**Finding the right biaxial strain in the (001) plane for a target effective hole mass of Ga2In6Se5S3 (Pm)**

For Ga2In6Se5S3 (Pm), which biaxial strain in the (001) plane brings the effective hole mass to 0.20 mₑ, give or take 0.01 mₑ? We find out by running PBE+D3(BJ) in GPAW. In this set of calculations, runs are possible at -2.4, -1.6, -0.8 and 0 % and nowhere in between.

At -0.8 %, the first result is 0.23 mₑ. The value is too high, and one run alone does not show the direction, so we add a run at 0 %. Result: 0.19 mₑ.

That meets the target, so we stop after two runs. Between the runs, interpolation suggests 0.20 mₑ is reached precisely at about -0.200 %.